# The maximum zone-centre phonon frequency without LO shift of crystals that contain tin and a search for a set value

The task is to find, among 13 crystals that contain tin, a crystal whose maximum zone-centre phonon frequency without LO shift is 153 cm⁻¹ within 30 cm⁻¹. Each candidate is calculated in turn with PBEsol, using GPAW. From earlier calculations, the candidates have the following bulk moduli:

```
candidate              bulk modulus (GPa)
Si4GeSn (Imm2)                      77.84
ZrNiSn (half-Heusler)              135.55
Si2GeSnC2 (Imm2)                   120.72
Mg4GeSn (P4/mmm)                    48.10
Hf2GeSnO8 (Cmmm)                   219.52
Si4GeSn (I-4m2)                     77.88
Ge3Sn (P-6m2)                       59.62
SnPb2SeS2 (I4/mmm)                  58.05
AuSn (NiAs type)                    91.59
SnC (zinc blende)                  136.31
LiAg2Sn (Heusler)                   75.98
Li2AuSn (F-43m)                     65.99
Si3SnC4 (P3m1)                     193.29
```

Guide for the search: in earlier results for crystals that contain tin, a higher bulk modulus mostly came with a higher maximum zone-centre phonon frequency without LO shift.

For the first candidate, Hf2GeSnO8, the result is 785 cm⁻¹. This is too high, so the next candidate has a lower bulk modulus: AuSn, at 91.59 GPa. It gives 166 cm⁻¹. The match is within the tolerance, so the search over crystals is complete.